The task is to find, among 15 crystals of space group P31m that contain phosphorus, a crystal with a lattice parameter a of 7.31 Å, within 0.07 Å. Candidates are calculated one at a time with PET-OMat-S in UPET. Known values of mean atomic mass for all candidates are given below.

| candidate | mean atomic mass (u) |
|---|---|
| Al2GaIn3As3P3 | 65.5 |
| GaIn5P6 | 69.1 |
| Al3Ga3Sb3As2P | 69.7 |
| Ca3Zn6Bi2As3P | 79.1 |
| Al3In3SbAs2P3 | 65.8 |
| Al3In3Sb2AsP3 | 69.7 |
| Ga5InAs3P3 | 65.1 |
| Ga6As3P2N | 59.9 |
| Al3Ga3As2PN3 | 42.7 |
| AlGa5P6 | 46.8 |
| GaB5P6 | 25.8 |
| B6As2PN3 | 24.0 |
| Al5GaP2N4 | 26.9 |
| Ga6Sb3AsP2 | 76.7 |
| Al3B3SbP2N3 | 28.3 |

In earlier results for crystals of space group P31m that contain phosphorus, the lattice parameter a is mostly larger when the mean atomic mass is higher. This relation is used to select the next candidate. The calculation for GaB5P6, chosen first, gives a lattice parameter a of 5.74 Å. Too low. Moving to a higher mean atomic mass, the next candidate is GaIn5P6 (69.1 u), with a result of 7.19 Å. The result is too low. The next candidate, Al3Ga3Sb3As2P, has a higher mean atomic mass (69.7 u) and gives 7.25 Å. This matches the target within the tolerance, so this crystal is the one sought.